The question is which of 13 crystals with the rock-salt structure has a Debye temperature of 659 K to within 20 K. The Debye temperature is obtained candidate by candidate from PET-OMAD-S calculations in UPET 0.3.1.

For reference, the table lists the volume per atom of each candidate, taken from earlier calculations.

```
candidate	volume per atom (Å³)
LaS	24.694
KBr	35.110
KI	42.992
KF	18.706
CaO	13.535
LiI	25.652
CaTe	31.131
NaH	13.786
AlP	15.881
KCl	30.404
GeSe	21.498
RbI	48.522
SiC	8.223
```

For crystals with the rock-salt structure, earlier results indicate that the volume per atom and the Debye temperature mostly move in opposite directions, with a larger volume per atom going with a lower Debye temperature. We let this guide the search.

For the first candidate, AlP, the calculation gives 523 K. The value is too low. A smaller volume per atom should help, so we take CaO, whose volume per atom is 13.535 Å³, and obtain 650 K. The search is thus finished after two runs, since this crystal is the one we set out to find.